Using PBEsol in SIESTA, I searched for the biaxial strain in the (001) plane that brings the strain normal to the plane of Y2C3N6 (C2/m) to 0.40 %, within 0.09 %. The available settings are -2.4, -1.2, +1.2 and +2.4 %. No runs are possible between or beyond these values.

The search began at +1.2 %, with a result of −0.43 %. At this point the result was too low. It is known that a crystal that is stretched in a plane usually gets thinner across it, and that told me which side to search on. The next setting was −1.2 %, with a result of 0.45 %. Since this lies within the tolerance, no further runs were needed. The search took two runs in total.